### Dependence of the density of GaInAsP (Pmn2_1) on biaxial strain in the (001) plane

This search determines the biaxial strain in the (001) plane that brings the density of GaInAsP (Pmn2_1) to 4.774 g/cm³ (tolerance 0.010 g/cm³). Each run is a PBE calculation in VASP. Runs are available only at -2, -1, 0, +1 and +2 %.

A first calculation at 0 % yields 4.819 g/cm³. The result so far is too high. Since stretching a crystal usually lowers its density, the next run uses +1 %, which gives 4.770 g/cm³. This is within the tolerance, and the search ends.